Target for this search: a minimum optical phonon frequency of 45.8 cm⁻¹, within 2.0 cm⁻¹, among 9 crystals of space group I-42d that contain arsenic. The candidates are calculated one by one with r2SCAN in the unnamed code. The candidates and their volume per atom, as obtained in earlier calculations, are as follows.

```
candidate,volume per atom (Å³)
GaAlAs2,22.8
CdPbAs2,30.0
In2BiAs,33.1
CdSnAs2,28.4
In2AsP,27.1
CdSiAs2,23.9
MgSiAs2,23.4
ZnGeAs2,22.5
CdGeAs2,25.3
```

Among crystals of space group I-42d that contain arsenic, a larger volume per atom has in earlier results mostly gone with a lower minimum optical phonon frequency, and the selection is made accordingly.

The first calculation, for CdSiAs2, yielded 51.0 cm⁻¹. The result exceeds the target. The next candidate is therefore CdGeAs2, whose volume per atom is larger at 25.3 Å³. Its result was 46.7 cm⁻¹. This identifies the crystal in question, and no further candidates were examined.